The share of O replaced by Se that gives AuPO4 (C2/c) a chosen lattice parameter a

This entry finds the share of O replaced by Se at which the lattice parameter a of AuPO4 (C2/c) reaches 7.676 Å, within 0.020 Å. Calculations with HSE06 in the unnamed code supply each value. Only the settings 0, 4.17, 6.25 and 12.5 % are available for this search.

The first run, at 6.25 %, gives 7.393 Å. Too low so far. Since one run cannot show the direction, the search tries 4.17 % next, which gives 7.530 Å. A straight line through the two latest results meets the target near 2.0 %. The closest available setting is 0 %, which gives 7.668 Å. This meets the target of 7.676 Å within the tolerance, so no further run follows.